Which of these 10 crystals of four elements has a band gap of 3.303 eV, within 0.100 eV? We find out by running HSE06 in VASP 6.6.1 on one candidate at a time. Before these calculations, we relax the crystal structures with a different method, r2SCAN. The table gives the mean atomic mass of each candidate, which we know from the start:

| candidate | mean atomic mass (u) |
|---|---|
| Pt2WSnS8 (C2/m) | 79.1 |
| MgZnSiO4 (Imma) | 26.0 |
| Si3Ge5Sn2C10 (C2) | 40.2 |
| Sr2TiRuO6 (P4/mmm) | 42.0 |
| Ba3Zr2TiO9 (P4/mmm) | 52.4 |
| Al2CuAgTe4 (Aem2) | 92.0 |
| YScAlN3 (Cm) | 33.8 |
| LaScB2S6 (R-3) | 39.8 |
| Mg3Pb3Se4S2 (P4mm) | 89.5 |
| Ga2CuSbS2 (I-4m2) | 64.8 |

Earlier results for crystals of four elements show that those with a higher mean atomic mass mostly have a smaller band gap. We use that to pick which candidate to try.

1. We try Mg3Pb3Se4S2 first and find 1.555 eV.
2. That is too low, so we pick a crystal with a lower mean atomic mass: Ba3Zr2TiO9, at 52.4 u, which gives 3.267 eV.

That is the one we want, so we stop the search after two runs.